## Crystals that contain zinc screened for a wanted formation energy

The aim was to find, among 14 crystals that contain zinc, a crystal with a formation energy of -1.4239 eV/atom within 0.0500 eV/atom. Calculations used PBE+D4 in CP2K 2026.2, one candidate after another. Earlier calculations provide the mean nearest-neighbour distance for all candidates. The table lists them.

| candidate | structure | mean nearest-neighbour distance (Å) |
|---|---|---|
| Mg3ZnS4 | P-6m2 | 2.43 |
| CaZn5 | F-43m | 2.80 |
| Mg4ZnCd3Te8 | R3m | 2.76 |
| Mg5ZnS6 | Cmmm | 2.58 |
| Zn3CdO4 | Amm2 | 2.00 |
| Zn3HgSe2S2 | P3m1 | 2.42 |
| MgZn2Se2S | I-4m2 | 2.43 |
| Zn2Cd4Te4SeS | C2 | 2.62 |
| Zn2HgSe2S | I-4m2 | 2.45 |
| MgZnSe2 | Cm | 2.50 |
| Zn2CdSe2S | I-4m2 | 2.44 |
| Mg5ZnO6 | Cmmm | 2.12 |
| ZnHg3 | Cu3Au type | 3.14 |
| MgZn3CdTe5 | R3m | 2.68 |

We guided the choice by a trend seen in earlier results for crystals that contain zinc. Those with a larger mean nearest-neighbour distance mostly show a higher formation energy.

The first candidate is Mg5ZnO6. Its formation energy is -2.4483 eV/atom. The value is too low. The next candidate, Mg5ZnS6, has a larger mean nearest-neighbour distance of 2.58 Å and gives -1.4472 eV/atom. Its value matches -1.4239 eV/atom within the tolerance, so this crystal is the one we looked for.